### Finding the biaxial strain in the (0001) plane that gives ZnSe (wurtzite) a chosen minimum direct gap

We want to find the biaxial strain in the (0001) plane at which ZnSe (wurtzite) has a minimum direct gap of 2.413 eV, give or take 0.008 eV. To get there we run HSE06@PBE calculations in GPAW 26.7.0. These calculations use structures that were relaxed with a different method, PBEsol. The settings we can run are -1, 0, +1 and +2 %, and those are the only ones available to us.

A first run at 0 % gives 2.433 eV. The result is too high, and we need a second point to know which way to move. At +1 % we get 2.408 eV.

That is within the tolerance of the target, so the search ends here. Between the runs, we can interpolate: exactly 2.413 eV would come at about +0.80 %.